Which of 12 crystals of four elements has a minimum direct gap of 2.9 eV, within 0.2 eV? We calculate the minimum direct gap for one candidate at a time with LDA in GPAW. The geometries were taken from an earlier relaxation carried out with PBEsol. We already know the mean atomic mass of each candidate, collected in the table below.

| candidate | structure | mean atomic mass (u) |
|---|---|---|
| Sr2CaWO6 | Fm-3m | 50 |
| Cs2InAgCl6 | Fm-3m | 70 |
| RbNaMg2F6 | P4/mmm | 27 |
| AlGa2In3P6 | C222 | 58 |
| SrHfAl2O6 | Imm2 | 42 |
| HfSi2SnO8 | P3m1 | 40 |
| AlGaIn2S6 | Cm | 52 |
| HfTiPb2O6 | R3m | 74 |
| In2SiGeO7 | Cm | 40 |
| Cs2Pb2Br3Cl3 | Pmm2 | 103 |
| ZrHfSiO6 | P2 | 44 |
| MgZn5Te3S3 | P3m1 | 69 |

The choice is guided by earlier results for crystals of four elements: those whose mean atomic mass is higher mostly have a minimum direct gap that is smaller. First up is ZrHfSiO6, which gives 4.7 eV. With the result above the target, we try Cs2InAgCl6, whose mean atomic mass of 70 u is higher. Its result is 0.6 eV. With the result below the target, we try Sr2CaWO6, whose mean atomic mass of 50 u is lower. Its result is 2.8 eV. This is the crystal we were looking for, so the search stops here.